Finding the biaxial strain in the (001) plane at which ZnIn2O4 (spinel) reaches a target density

Finding the biaxial strain in the (001) plane at which the density of ZnIn2O4 (spinel) is 6.43 g/cm³, within 0.01 g/cm³, took several PBE calculations in VASP, which I describe below. Runs are possible only at -1, -0.5, 0, +0.5 and +1 %, so that is the set of settings to choose from.

The first setting was +1 %, with a result of 6.37 g/cm³. Since the value was too low and stretching a crystal usually lowers its density, the sensible next step was +0.5 %. It gave 6.40 g/cm³. On a straight line through the previous two points the target falls at about 0.00 %. Taking the nearest setting, 0 %, gave 6.43 g/cm³. Since this lies within the tolerance, the search was complete after three runs.